## Determination of the strain along [010] under uniaxial stress yielding a specified transverse strain for ReW3 (Immm)

The question is at which strain along [010] under uniaxial stress the transverse strain of ReW3 (Immm) comes to -0.208 %, within 0.060 %. It was answered by calculations with EAM using LAMMPS. No settings other than -1.6, -0.8, +0.8 and +1.6 % can be used in the calculations.

The search was begun at +1.6 %, where -0.474 % was obtained.

Because a crystal that is stretched in one direction usually shrinks across it, a value that is too low indicates on which side the next setting should lie. Accordingly, -0.8 % was tried, with a result of 0.326 %.

According to a straight line through the two latest results, the target lies at about +0.80 %. At +0.8 %, the nearest possible setting, -0.248 % was obtained.

With this, the target was reached to within the tolerance after three runs in total.